**Which of the films that contain strontium has the surface energy we want**

Which of 12 films that contain strontium has a surface energy of 0.771 J/m², to within 0.030 J/m²? To find out, the surface energy is calculated for one candidate at a time with PET-OMat-S in UPET 0.3.1. The table that follows sets out the mean nearest-neighbour distance for each candidate, taken from earlier calculations.

```
candidate        crystal structure    film  mean nearest-neighbour distance (Å)
Sr2ZrTiO6(100)                I4/m   8.5 Å                                 2.06
SrAgAs(11-20)             P6_3/mmc   6.7 Å                                 2.78
Sr2VO4(001)                 I4/mmm  18.9 Å                                 2.12
SrCd2Sb2(11-20)              P-3m1   9.6 Å                                 2.98
SrS(001)                 rock salt   9.0 Å                                 3.00
SrNi2Ge2(101)               I4/mmm   7.7 Å                                 2.45
SrS3(100)                     Aea2  13.5 Å                                 2.31
SrZnCuGe2(100)               I-4m2   8.5 Å                                 2.64
SrHfRu2Ge2(100)             Pmn2_1   6.6 Å                                 2.58
SrHfSb2(11-20)                R-3m   6.3 Å                                 2.97
SrZn2Sb2(11-20)              P-3m1   4.6 Å                                 2.79
SrB6(110)                    Pm-3m  11.8 Å                                 1.88
```

Looking at earlier results for films that contain strontium, a larger mean nearest-neighbour distance generally comes with a lower surface energy. This trend, limited to films that contain strontium, shapes the search. For SrNi2Ge2(101), the first crystal calculated, the surface energy is 0.898 J/m². To bring the value down, the next choice has a larger mean nearest-neighbour distance: SrHfRu2Ge2(100), at 2.58 Å, giving 1.068 J/m². SrHfRu2Ge2(100) goes the wrong way, which shows that the mean nearest-neighbour distance alone does not decide the outcome. The search continues. Since the value is above the target, a crystal with a larger mean nearest-neighbour distance comes next. SrAgAs(11-20), whose mean nearest-neighbour distance is 2.78 Å, yields 0.774 J/m². That settles it: this is the crystal that meets the target of 0.771 J/m².